The goal is to find which of 13 crystals that contain tellurium has a band gap of 2.512 eV, within 0.100 eV. The band gap is calculated with HSE06@PBE in GPAW, one candidate at a time. The crystal structures had been relaxed with r2SCAN before these calculations.

The mean atomic mass is already known for every candidate. It is listed in the table below.

| candidate | mean atomic mass (u) |
|---|---|
| SrTe (rock salt) | 107.61 |
| KNaIn2Te4 (I422) | 100.27 |
| AuTeI (P2_1/c) | 150.49 |
| AlInHgTe2S2 (C2) | 94.53 |
| Cd4HgTe5 (Imm2) | 128.82 |
| Zn3CdTe2Se2 (Pm) | 90.21 |
| BaNaLaTeO6 (F-43m) | 52.28 |
| Na2TeO3 (Pma2) | 36.93 |
| In2HgTe4 (I-42m) | 134.38 |
| Rb2TeBr6 (Fm-3m) | 86.44 |
| Pb2TeSe (C2/m) | 155.24 |
| CdPbTe2 (P3m1) | 143.70 |
| Cd2TeSe (P-4m2) | 107.85 |

Earlier results for crystals that contain tellurium show a trend. Those with a higher mean atomic mass mostly have a smaller band gap. We use this to guide the choice. The first candidate is Zn3CdTe2Se2. Its band gap comes out as 1.377 eV. The value lies below the target. A crystal with a lower mean atomic mass is therefore next. This is BaNaLaTeO6, at 52.28 u. The result is 5.461 eV. From the last two results, a straight line points to a mean atomic mass near 79.67 u. Among those left, Rb2TeBr6 has the closest value, 86.44 u. The calculation gives 2.568 eV. The result lies within the tolerance. This crystal is the answer, found after three runs.